**A target maximum zone-centre phonon frequency without LO shift among crystals with the Heusler structure**

We're looking among 10 crystals with the Heusler structure for one with a maximum zone-centre phonon frequency without LO shift of 228.3 cm⁻¹, give or take 8.0 cm⁻¹. Each candidate is calculated with PET-OMAD-S in UPET, one after the other.

Earlier calculations give us the mean nearest-neighbour distance for each candidate. They are collected here:

```
candidate,mean nearest-neighbour distance (Å)
MgAg2Au,2.806
LiAlAg2,2.701
LuRu2Sn,2.796
MgAlAg2,2.786
LiHfPd2,2.726
ScPd2Sn,2.810
LuInAu2,2.953
LiAl2Pt,2.614
RuWSi2,2.577
HfAlNi2,2.609
```

Earlier results for crystals with the Heusler structure show that those with a larger mean nearest-neighbour distance mostly have a lower maximum zone-centre phonon frequency without LO shift. That gives us a way to choose the next candidate.

1. First we calculate RuWSi2. The result is 319.4 cm⁻¹.
2. The result is above the target, so we pick a crystal with a larger mean nearest-neighbour distance, namely LiAlAg2 at 2.701 Å, and get 366.2 cm⁻¹.
3. Against what the rule of thumb suggests, LiAlAg2 takes us further from the target, which shows the mean nearest-neighbour distance isn't the whole story. We're over the target, so the next candidate should have a larger mean nearest-neighbour distance. MgAg2Au has 2.806 Å, and it comes out at 223.1 cm⁻¹.

This is close enough to the target of 228.3 cm⁻¹, so the search can stop with this crystal.